Goal: a minimum direct gap of 2.038 eV for K2TaNbO6 (P4/mmm), within 0.010 eV, by choice of pressure. The runs are done with PBE in ABINIT 10.8.3. The calculations can be set up for the following settings and no others: 0, 5, 10 and 15 GPa.

A first run at 10 GPa returns 2.101 eV. Too high, but a single point does not tell the direction. The second run, at 15 GPa, gives 2.159 eV. A straight line through the last two runs reaches the target at about 4.6 GPa. The nearest available setting is 5 GPa, which gives 2.037 eV. The value is close enough to the target, so the search ends after three runs.